We want to find the biaxial strain in the (001) plane at which VPtIrRe (Pmm2) has a volume per atom of 13.87 Å³, allowing a tolerance of 0.04 Å³. The calculations use PET-MAD-S 1.6 in UPET 0.3.1. Only the settings -4.5, -3, -1.5 and 0 % were available for the runs.

Starting at 0 %, we obtain 14.14 Å³.

Because stretching a crystal usually gives it more volume, a result that is too high tells us which side of the range to try next. We therefore choose -3 % and obtain 13.60 Å³.

Based on a linear estimate through the last two runs, the target should lie at about -1.5 %. At -1.5 %, the nearest available setting, the result is 13.87 Å³.

The search is therefore complete after three runs.